I looked among 9 crystals that contain cadmium for a formation energy of −0.5539 eV/atom, within 0.0200 eV/atom. The formation energy was calculated for one candidate after another, with PET-MAD-S 1.6 in UPET. Below, each candidate is listed with its known mean atomic mass.

```
candidate	structure	mean atomic mass (u)
Be4CdSe2S3	R3m	40.26
CdHgS2	P4/mmm	94.28
ZnCd3Te3Se	R3m	108.05
Zn3CdTe3S	Pmm2	90.43
Zn2CdHg3S6	P3m1	86.44
MgZnCd4S6	P3m1	60.97
RbYCdAs2	Cmc2_1	87.33
Zn3CdTe4	P-4m2	102.37
Mg2ZnCdS4	I-42m	44.33
```

For crystals that contain cadmium, earlier results indicate that a higher mean atomic mass mostly goes with a higher formation energy, and I chose the candidates with this in mind.

For the first candidate, Be4CdSe2S3, the formation energy is −0.9750 eV/atom. The result lies below the target, so the next candidate was Zn2CdHg3S6, with a higher mean atomic mass of 86.44 u. Its result is −0.5600 eV/atom. So this is the crystal that the search was meant to find, reached after two runs.